## A search over the pressure for a desired lattice parameter a in Na6AsPO8 (P23)

Calculations with PBEsol in VASP are used to find the pressure at which the lattice parameter a of Na6AsPO8 (P23) matches 5.916 Å, with a tolerance of 0.010 Å. Runs were possible at 0, 2.5, 5 and 7.5 GPa only, and the discussion below is confined to these settings.

The search begins at 0 GPa, where the result is 5.997 Å. At 2.5 GPa, the calculation gives 5.910 Å. This setting was selected because the preceding value was too high and because pressure usually shortens the lattice parameters. This lies within the tolerance, and the search therefore ends after two runs.